**Strain along [0001] under uniaxial stress as a route to a target density in SiC (P3m1)**

Task: find the strain along [0001] under uniaxial stress that gives SiC (P3m1) a density of 3.19 g/cm³, within 0.01 g/cm³. The answer comes from SevenNet-0 calculations done in SevenNet. Only -2, -1, 0, +1 and +2 % are possible as settings for the runs.

A first run at 0 % gives 3.17 g/cm³.

So far the result is too low. It is known that stretching a crystal usually lowers its density. This points to -2 % as the next setting, which gives 3.21 g/cm³.

A straight line through the last two points crosses the target at about -1.0 %. Of the available settings, -1 % is nearest. It gives 3.19 g/cm³.

This is within the tolerance. The search is complete.